**Matching a target formation energy within crystals that contain rhodium**

The question is which of 12 crystals that contain rhodium reaches a formation energy of -1.733 eV/atom, within 0.070 eV/atom. Each candidate is calculated in turn, with PBEsol in VASP. The table gives the known mean atomic mass of each candidate.

| candidate | mean atomic mass (u) |
|---|---|
| Li2ScRhO4 (P-3m1) | 28.2 |
| AlCo2Rh (Immm) | 61.9 |
| Ag3Rh3Sb2 (P4mm) | 109.5 |
| NiCuRh (Imm2) | 75.0 |
| Na2LiRh3O6 (C2/m) | 38.1 |
| Sc4AgRh3 (Im-3m) | 74.6 |
| Al2Co2CuRh (P-4m2) | 56.4 |
| Al3NiRhIr (P4mm) | 72.5 |
| AlFeNiRh (Pmmm) | 61.1 |
| GaRh3Ge2 (P6/mmm) | 87.3 |
| RhRu (P-3m1) | 102.0 |
| Ni2RhMo (P3m1) | 79.1 |

Guide for the search: in earlier results for crystals that contain rhodium, the formation energy is mostly higher where the mean atomic mass is higher.

NiCuRh is calculated first. The formation energy is 0.092 eV/atom. This is too high. The next choice is Na2LiRh3O6, whose mean atomic mass is lower, at 38.1 u. It gives -1.234 eV/atom. The result is too high. Next is a crystal with a lower mean atomic mass: Li2ScRhO4, with 28.2 u. It gives -2.034 eV/atom. Search ended. Based on the results so far and the search rule, the wanted crystal should have a mean atomic mass between 28.2 u and 38.1 u. No untried candidate lies in this range. The closest result was that of Li2ScRhO4, with -2.034 eV/atom.